Target minimum direct gap 1.494 eV, tolerance 0.200 eV, among 11 crystals that contain magnesium. Calculations one candidate at a time, PBEsol in FLEUR MaX-R8.1. Candidates with their known mean atomic mass:

```
candidate  structure  mean atomic mass (u)
MgTiBi2O6        R-3                  58.6
Mg4ZnO5         R-3m                  24.3
NaMgSb        P4/nmm                  56.4
Ca2MgF6         Immm                  24.3
Mg3As2         Pn-3m                  44.6
MgSiO3           R-3                  20.1
MgGeO3          C2/c                  29.0
MgSe       rock salt                  51.6
CsMgCl3     P6_3/mmc                  52.7
MgCd2Se3        P3m1                  81.0
MgTiO3           R-3                  24.0
```

For crystals that contain magnesium, mean atomic mass and minimum direct gap have mostly moved in opposite directions in earlier results: a higher mean atomic mass, a smaller minimum direct gap. Candidates are picked accordingly. For Ca2MgF6, calculated first, the result is 6.829 eV. A higher mean atomic mass should lower the result. Candidate MgTiBi2O6 (58.6 u) gives 2.482 eV. The result is too high. The next candidate is MgCd2Se3, with a higher mean atomic mass of 81.0 u. It gives 0.942 eV. End of search, three runs in total. By the results and the rule used to choose candidates, the mean atomic mass sought lies between 58.6 u and 81.0 u. No untried candidate has a mean atomic mass in this window. Closest: MgCd2Se3, with 0.942 eV.